## Setting the biaxial strain in the (001) plane so that ZnCdTe2 (Pmn2_1) has the required volume per atom

Task: determine the biaxial strain in the (001) plane for which the volume per atom of ZnCdTe2 (Pmn2_1) equals 31.058 Å³ to within 0.070 Å³, using r2SCAN calculations in GPAW. Only -1, 0, +1 and +2 % may be used as settings for the runs.

The first run, at 0 %, gives 31.501 Å³. The value so far is too high. Since stretching a crystal usually gives it more volume, the next setting to try is -1 %, which gives 31.071 Å³. This is within the tolerance of the target, so the search ends here.